Which of the films with (11-20) faces has the wanted ionisation energy

Aim: among 16 films with (11-20) faces, find one with an ionisation energy of 4.62 eV, within 0.10 eV. Candidates are calculated one by one with r2SCAN in VASP. Earlier calculations give the band gap of each candidate, as listed below.

| candidate | crystal structure | film | band gap (eV) |
|---|---|---|---|
| CaCd2P2(11-20) | P-3m1 | 6.5 Å | 0.788 |
| InAgSe2(11-20) | P3m1 | 6.4 Å | 1.014 |
| MgSe(11-20) | wurtzite | 10.5 Å | 3.497 |
| MgS(11-20) | wurtzite | 18.1 Å | 4.126 |
| ScInN2(11-20) | R-3m | 11.5 Å | 0.638 |
| AlInSbP(11-20) | P3m1 | 4.2 Å | 1.992 |
| GaInAs2(11-20) | R3m | 6.2 Å | 0.624 |
| InSb(11-20) | wurtzite | 4.6 Å | 1.611 |
| CsClO3(11-20) | R3m | 9.5 Å | 5.890 |
| Cd2TeSe(11-20) | P3m1 | 8.9 Å | 1.918 |
| InCdSbS(11-20) | R3m | 8.8 Å | 1.512 |
| AlGaInAs3(11-20) | P3m1 | 8.3 Å | 1.454 |
| GaInAsN(11-20) | P3m1 | 3.8 Å | 2.094 |
| Sc3AlN4(11-20) | R-3m | 4.7 Å | 0.256 |
| ScTlS2(11-20) | P6_3/mmc | 3.7 Å | 2.966 |
| B5Sb2AsP2(11-20) | R3m | 3.4 Å | 1.557 |

Earlier results for films with (11-20) faces show that those with a larger band gap mostly have a higher ionisation energy. This guides the choice here, though the rule is drawn from films with (11-20) faces only.

AlInSbP(11-20) is calculated first and gives 5.62 eV.

Too high. The next candidate should have a smaller band gap, so Sc3AlN4(11-20) (0.256 eV) is tried. It gives 3.47 eV.

A straight line through the last two results puts the target at a band gap of about 1.185 eV. Of those left, InAgSe2(11-20) comes nearest (1.014 eV) and gives 5.51 eV.

Linear estimate from the last two results: a band gap of about 0.683 eV. The closest remaining candidate is ScInN2(11-20), at 0.638 eV. It gives 4.21 eV.

A straight line through the two latest results meets the target at a band gap of about 0.757 eV. CaCd2P2(11-20) (0.788 eV) is the nearest still untried, and it gives 4.62 eV.

This is the crystal that was looked for, so the search ends here.